For 13 crystals of three elements, a band gap of 5.917 eV is sought, within 0.100 eV. One candidate at a time is calculated, using PBEsol0 in VASP. For the structures, an earlier relaxation with LDA was used.

Known values of mean atomic mass are given for all candidates in the following table.

| candidate | mean atomic mass (u) |
|---|---|
| ZnHgSe2 (R3m) | 105.98 |
| ZrTiO4 (P-4m2) | 33.85 |
| ZnGeN2 (R3m) | 41.51 |
| NaLi2As (Heusler) | 27.95 |
| CuBSe2 (I-42d) | 58.07 |
| Pb4Te3Se (R-3m) | 161.32 |
| Pb2SeS (R-3m) | 131.36 |
| Pb2SeS (C2/m) | 131.36 |
| Zn5CdTe6 (P3m1) | 100.41 |
| SiGeO4 (Pmn2_1) | 27.45 |
| Cd2TeSe (P-4m2) | 107.85 |
| Al2AsP (R3m) | 39.96 |
| Pb2SeS (C2/c) | 131.36 |

Earlier results are available for crystals of three elements. They show that those with a higher mean atomic mass mostly have a smaller band gap, and the candidates are chosen accordingly.

The search begins with Pb2SeS (C2/c). It gives 1.221 eV.

The result is too low. A lower mean atomic mass is therefore sought. SiGeO4 is chosen (27.45 u), and it gives 5.969 eV.

A value of 5.969 eV is found for SiGeO4. This meets 5.917 eV. All together, two runs were needed.